Among 9 crystals of four elements, the aim is to find a crystal with a minimum direct gap of 1.16 eV, within 0.10 eV. The calculations use PBE in the unnamed code and treat one candidate at a time. The table below collects the mean nearest-neighbour distance of the candidates, as found in earlier calculations.

```
candidate,structure,mean nearest-neighbour distance (Å)
TaInSn2O6,P4/mmm,2.1638
HfTi2Sn3O9,P4mm,2.0052
Li2MgSiS4,Pmn2_1,2.2474
Ga5InAsP5,P3m1,2.4042
Ta2NbVO10,Amm2,1.8176
YScInN3,P3m1,2.3302
K2Ag2GeSe4,Fddd,2.6553
Si2GeCO8,C2,1.5445
ZnCd2Se2S,I-4m2,2.5364
```

Since earlier results for crystals of four elements show that those with a larger mean nearest-neighbour distance mostly have a smaller minimum direct gap, the mean nearest-neighbour distance of each candidate offered a guide to where its minimum direct gap would lie.

The first result is that of TaInSn2O6: 1.80 eV. With the value too high, a candidate with a larger mean nearest-neighbour distance follows. YScInN3, whose mean nearest-neighbour distance is 2.3302 Å, gives 2.05 eV. Against the rule of thumb, YScInN3 took the result further from the target. The mean nearest-neighbour distance is therefore not all that matters, and the search proceeds. With the value too high, a candidate with a larger mean nearest-neighbour distance follows. K2Ag2GeSe4, whose mean nearest-neighbour distance is 2.6553 Å, gives 1.11 eV. With this, the search has found the crystal it was looking for after three runs.